Which biaxial strain in the (001) plane gives Si (diamond) a mean nearest-neighbour distance of 2.343 Å, to within 0.002 Å? This is determined by calculations with LDA in SIESTA. Calculations are limited to -3, -2, -1 and 0 %.

The first run, at 0 %, gives 2.346 Å. Value too high. The correction follows from the fact that stretching a crystal usually moves its atoms apart, so -2 % is run next and gives 2.328 Å. Since the results at -2 % and 0 % bracket the target, a run at -1 %, between them, comes next. It yields 2.337 Å. The target, 2.343 Å, lies between the results for -1 % and 0 %, which are adjacent settings. Both miss the tolerance. Closest: 0 % (2.346 Å). A straight line between the two points gives about -0.3 %.